## Finding the biaxial strain in its plane that gives SnS2 (single layer) a chosen maximum zone-centre phonon frequency without LO shift

For SnS2 (single layer), the goal is a maximum zone-centre phonon frequency without LO shift of 362.45 cm⁻¹, with a tolerance of 0.90 cm⁻¹. The setting to vary is the biaxial strain in its plane, and each run is a PET-MAD-S 1.6 calculation in UPET. The available runs cover 0, +0.75, +1.5 and +3 % and nothing in between.

A first run at 0 % returns 366.76 cm⁻¹. The search began at one boundary of the settings, where the value proved too high. Moving to the only side left, it tries +1.5 % and finds 357.76 cm⁻¹. A linear estimate based on the last two runs lands at about +0.72 %, so the next run uses +0.75 %, the nearest available setting. It gives 362.31 cm⁻¹. With the target reached within the tolerance, no further runs are needed. In total the search took three runs.